Search among films with (110) faces for a target ionisation energy

Among 9 films with (110) faces, one with an ionisation energy of 4.274 eV is sought. The tolerance is 0.090 eV. Calculations use LAK in VASP and cover one candidate per run. The crystal structures had been relaxed with r2SCAN before these calculations. The following table gives the band gap of the candidates. These values come from earlier calculations.

```
candidate     crystal structure    film  band gap (eV)
SrCaTe2(110)             P4/mmm   9.7 Å           2.39
InSb(110)           zinc blende  13.8 Å           0.88
NbN(110)                 I4_1md   7.1 Å           0.22
Li4HN(110)               I4_1/a   6.8 Å           1.87
TiCoBi(110)        half-Heusler   8.4 Å           0.41
SrSe(110)             rock salt  11.0 Å           2.12
GaP(110)            zinc blende  11.5 Å           1.70
ZnO(110)              rock salt   9.1 Å           0.54
LiCl(110)             rock salt  19.7 Å           5.83
```

Earlier results for films with (110) faces show a trend. Those with a larger band gap mostly have a higher ionisation energy. This guides the choice of candidates.

The search starts with Li4HN(110). The calculated ionisation energy is 3.441 eV. Since the value is too low, SrCaTe2(110) follows. Its band gap of 2.39 eV is larger. The calculation gives 4.787 eV. Linear estimate: band gap of about 2.19 eV. Nearest remaining candidate: SrSe(110), at 2.12 eV. Result: 4.269 eV. This crystal matches the target of 4.274 eV. The search is complete after three runs.